Among 11 point defects in crystals that contain aluminium, one is sought whose substitution energy is 0.48 eV, within 0.10 eV. Each candidate is calculated in turn, using SevenNet-l3i5 in SevenNet 0.13.0.

The following table collects known values. It lists the distance to the site's neighbours of each candidate, as found in earlier calculations.

| candidate | crystal structure | defect | mean distance to neighbours (Å) |
|---|---|---|---|
| Nb3Al5 | Pmmm | Hg-doped, cell of 32 atoms | 2.949 |
| AlGa3InSb5 | R3m | Si-doped, cell of 30 atoms | 2.567 |
| Al2GaN3 | P3m1 | Cd-doped, cell of 48 atoms | 2.171 |
| Al7Ga | Cmmm | Si-doped, cell of 32 atoms | 2.848 |
| Al2CoRu | Heusler | Ge-doped, cell of 32 atoms | 2.541 |
| Al2Pt | antifluorite | In-doped, cell of 24 atoms | 2.717 |
| TiAl6Mo | P4/mmm | Hg-doped, cell of 32 atoms | 2.850 |
| TiAl | C2/m | V-doped, cell of 36 atoms | 2.824 |
| ScAlGa2N4 | P-42m | Sn-doped, cell of 32 atoms | 2.126 |
| AlCuIr | Pmmm | Ag-doped, cell of 24 atoms | 2.891 |
| LiAlS2 | P3m1 | Cd-doped, cell of 36 atoms | 2.626 |

For point defects in crystals that contain aluminium, a larger distance to the site's neighbours mostly goes with a lower substitution energy. The search uses this as a guide. The search begins with In-doped Al2Pt, which gives 0.67 eV. The value is too high. So the search moves to a larger distance to the site's neighbours. The next candidate is V-doped TiAl (2.824 Å), which gives 0.46 eV. This crystal is the one sought. The search took two runs.